# Finding a crystal with a chosen heat capacity at 300 K among crystals of the CsCl type

Among 11 crystals of the CsCl type, one with a heat capacity at 300 K of 25.6 J/(K·mol of atoms) is wanted. Results within 0.2 J/(K·mol of atoms) count as a match. The heat capacity at 300 K comes from LDA calculations in Quantum ESPRESSO, done for one candidate after another. The table below lists the mean nearest-neighbour distance of each candidate. These values come from earlier calculations.

| candidate | mean nearest-neighbour distance (Å) |
|---|---|
| LaTl | 3.3559 |
| MnSi | 2.3769 |
| NbMo | 2.7478 |
| FeSi | 2.3459 |
| AlCo | 2.4198 |
| AlRh | 2.5553 |
| VW | 2.6191 |
| AlNi | 2.4535 |
| YHg | 3.1389 |
| YMg | 3.2085 |
| CaTl | 3.2496 |

We use a trend to guide the search. For crystals of the CsCl type, earlier results link a larger mean nearest-neighbour distance to a higher heat capacity at 300 K in most cases. For the first run, I chose CaTl. Its calculated heat capacity at 300 K is 25.3 J/(K·mol of atoms). The result falls short of the target. The next crystal needs a larger mean nearest-neighbour distance. LaTl fits this with 3.3559 Å. Its result is 25.6 J/(K·mol of atoms). The result lies within the tolerance. This crystal is the answer, found after two runs.